Here's a search for the number of layers at which SnO2 (P6_3mc) has a band gap of 3.72 eV (tolerance 0.05 eV). All runs are HSE06@PBE, done in GPAW. Before these calculations, the structures had been relaxed with r2SCAN+D3(BJ), which is another method. Keep in mind that runs are only possible at 1, 2, 3 and 5 layers, so the answer has to be one of those settings.

Starting at 2 layers, the result is 3.95 eV.

That's too high, and from one run there's no telling which way to go, so the second run is at 3 layers. It gives 3.73 eV. That's within the tolerance, so the search is done.